Memo: biaxial strain in the (0001) plane needed to reach a target mean nearest-neighbour distance for ZnCdSe2 (P3m1)

The task is to locate the biaxial strain in the (0001) plane at which ZnCdSe2 (P3m1) reaches a mean nearest-neighbour distance of 2.5651 Å, with a tolerance of 0.0020 Å. Calculations were done with PBE in VASP 6.6.1. Runs are available only at 0, +1.2, +2.4 and +3.6 %.

First, at 0 %: 2.5525 Å. At this stage the value is too low. Given that stretching a crystal usually moves its atoms apart, +2.4 % is the setting to try. It returns 2.5686 Å.

The runs at 0 % and +2.4 % fall on either side of the target. At +1.2 %, in between, the value is 2.5606 Å. For the neighbouring settings +1.2 % and +2.4 %, the results sit on either side of 2.5651 Å, but neither lies within tolerance. The search closes here without a match. Nearest is +2.4 % at 2.5686 Å, and linear interpolation suggests about +1.9 %.